A crystal with the wanted volume per atom among crystals that contain yttrium

Goal: find which of 10 crystals that contain yttrium has a volume per atom of 20.6 Å³, within 0.4 Å³. We calculate the volume per atom one candidate at a time with PBE+U in VASP. The table below gives the mean atomic mass, known in advance, for each candidate.

| candidate | structure | mean atomic mass (u) |
|---|---|---|
| Eu2Y3GaCo5 | Cmcm | 85 |
| Y2V3Ag2O10 | I4/mmm | 42 |
| EuY2Ni | Pnma | 97 |
| Eu2Y2Rh9Ge5 | R-3m | 98 |
| Y3Mn2Bi3O14 | R-3m | 56 |
| GdYNi10 | Pmmm | 69 |
| Ba2Y2Mn4O11 | Cmmm | 45 |
| Y4TiMn3O14 | R-3m | 36 |
| GdYCo4B4 | P4/mmm | 53 |
| Y2CoO4 | Cmce | 43 |

Within crystals that contain yttrium, earlier results show that a higher mean atomic mass mostly means a larger volume per atom. The search relies on this rule for these crystals only. Starting candidate Y2CoO4. Result: 12.6 Å³. Below target, so a higher mean atomic mass is next: Eu2Y3GaCo5 (85 u) gives 20.8 Å³. That settles it. This crystal is the one sought, found after two runs.